### Mean nearest-neighbour distance of MgZn2TeSe2 (Cmc2_1) as a function of share of Zn replaced by Cd

Runs in MACE with MACE-MPA-0 are used to find the share of Zn replaced by Cd at which the mean nearest-neighbour distance of MgZn2TeSe2 (Cmc2_1) comes to 2.576 Å, to within 0.007 Å. The choice is restricted to 0, 25, 50, 75 and 100 %.

A first run is made at 75 %. It gives 2.628 Å.

Too high. The direction is not yet known, so a second run is made at 25 %. It gives 2.576 Å. This is close enough, and the search ends.